Among 12 crystals that contain tellurium, the aim was to find one with a mean nearest-neighbour distance of 1.8928 Å within 0.0200 Å. The mean nearest-neighbour distance was calculated for one candidate at a time with r2SCAN in VASP 6.6.1. For all candidates, the mean atomic mass had been determined previously. The values are listed below.

```
candidate    structure  mean atomic mass (u)
CdHg6Te4Se3        R3m                   147
CaTe4S            Cmcm                    97
Cs2TeBrF6        Fm-3m                    59
Y4As2Te3         P-43m                    99
SrGeTeS6         P-31m                    53
Cd2TeS              Cm                    96
CaTeO4            Cmcm                    39
Mg5Te4S            R3m                    66
Sn4Te2SeS         C2/m                   105
Zn5Te2Se2S        Imm2                    77
MgHg2Te3          P3m1                   135
SnPbTeS           Pmmn                   121
```

Earlier results for crystals that contain tellurium showed that those with a higher mean atomic mass mostly had a larger mean nearest-neighbour distance. This guided the choice of candidates. The initial candidate, Mg5Te4S, gave a mean nearest-neighbour distance of 2.6843 Å. As the last result was too high, the search moved to a lower mean atomic mass and took CaTeO4 (39 u), giving 1.9031 Å. This matched the target of 1.8928 Å within the tolerance, so this crystal was the one being looked for.